We want to find the pressure at which the band gap of Al2GaAs3 (Imm2) reaches 1.275 eV, within 0.006 eV. To answer this, we run calculations with LDA in GPAW. We can only run the calculations at 0, 1.5, 3, 4.5 and 6 GPa.

The search starts at 0 GPa, where the result is 1.321 eV. I start at one end of the range, and the result is too high. This leaves settings on one side only. With 3 GPa, the value becomes 1.255 eV. A linear estimate from the last two points puts the target at about 2.1 GPa. The closest setting available is 1.5 GPa, and it yields 1.287 eV. The search ends here without a setting that works. Between 1.5 GPa and 3 GPa the result crosses 1.275 eV, but both values fall outside the tolerance. Of the two, 1.5 GPa comes closest with 1.287 eV. A straight line between them hits the target at roughly 2.1 GPa.